**Matching a required change in volume per atom within a set of point defects in crystals that contain zirconium**

The search is for a crystal among 12 point defects in crystals that contain zirconium whose change in volume per atom is −1.131 % within 0.100 %. Calculations with PBE+D3(BJ) in VASP are done for one candidate at a time. From earlier calculations, distance to the site's neighbours is available for every candidate and is given in the table below.

```
candidate    crystal structure                                                                 defect  mean distance to neighbours (Å)
ZrHfSe3S                  P3m1                                             Bi-doped, cell of 24 atoms                           3.0295
Zr2HfSe6                 P-3m1                                                               12.5% Nb                           2.6256
ZrBr3                 P6_3/mcm                                                                5.56% I                           2.8788
ZrHfTe2S2                   Pm                                                                 25% As                           2.6295
ZrTiS4                   P-3m1                                             As-doped, cell of 24 atoms                           2.7029
ZrSe2                CdI2 type  Cl-doped, +0.75% biaxial strain in the (0001) plane, cell of 27 atoms                           2.7230
ZrHfSe2S2                 P3m1      N-doped, +1% biaxial strain in the (0001) plane, cell of 24 atoms                           2.0689
ZrSnSe2S2                 P3m1                                             As-doped, cell of 24 atoms                           2.7040
ZrSnS4                    P3m1                                              I-doped, cell of 36 atoms                           3.0117
Zr2Pt3Se8S2              P-3m1                                             Br-doped, cell of 45 atoms                           2.8357
ZrSnSe4                   P2/m                                              P-doped, cell of 24 atoms                           2.6065
ZrHfS4                   P-3m1                                             Al-doped, cell of 24 atoms                           2.4430
```

Since earlier results for point defects in crystals that contain zirconium show that a larger change in volume per atom is mostly found together with a larger distance to the site's neighbours, the candidates were chosen accordingly.

1. The search begins with N-doped ZrHfSe2S2. Its change in volume per atom comes out as −1.507 %.
2. Too low a value is obtained, so the search moves to a larger distance to the site's neighbours. P-doped ZrSnSe4, at 2.6065 Å, gives −1.031 %.

This crystal is thus the one that was sought, found after two runs.